**Finding the strain along [010] under uniaxial stress that gives SrHgPBr (Pmm2) a desired volume per atom**

For SrHgPBr (Pmm2), the strain along [010] under uniaxial stress is sought at which its volume per atom comes to 29.5 Å³, within 0.1 Å³, by means of PBE+D3(BJ) calculations performed with the unnamed plane-wave code. Calculations are available only at -2, -1, 0, +1 and +2 %, so the answer can be given only in terms of these settings.

The first setting tried is 0 %, which gives 29.2 Å³. The present value is too low. Given that stretching a crystal usually gives it more volume, the appropriate step is towards +2 %, and the run at that setting returned 29.8 Å³.

A linear estimate from the two latest runs gives about +1.0 % for the target, and the nearest available setting, +1 %, produces 29.5 Å³. Since this agrees with the target of 29.5 Å³ within the tolerance, no further runs are needed.